Screening of crystals of two elements for minimum direct gap

Calculations with LDA in Quantum ESPRESSO are used to search 11 crystals of two elements for a minimum direct gap of 1.2 eV, within 0.2 eV. One candidate is calculated at a time. Prior to these calculations, all structures were relaxed with r2SCAN+D3(BJ). Known values of the mean atomic mass for the candidates are as follows.

| candidate | structure | mean atomic mass (u) |
|---|---|---|
| ZrSe2 | P2_1/c | 83.1 |
| CrO3 | Ama2 | 25.0 |
| CI4 | C2/c | 103.9 |
| RuO4 | C2/c | 33.0 |
| CF4 | C2/c | 17.6 |
| H2O | P4_2nm | 6.0 |
| InS | P6_3/mmc | 73.4 |
| H2O | C222_1 | 6.0 |
| SBr | Aea2 | 56.0 |
| ZrI4 | P-43m | 119.8 |
| Se5S | P1 | 71.2 |

The selection relies on a trend seen in earlier results for crystals of two elements: those with a higher mean atomic mass mostly have a smaller minimum direct gap.

The initial candidate is InS, which gives 0.6 eV. With the result too low, a candidate with a lower mean atomic mass is selected, namely Se5S at 71.2 u. It yields 1.1 eV. This is the crystal in question, and no further candidates are examined.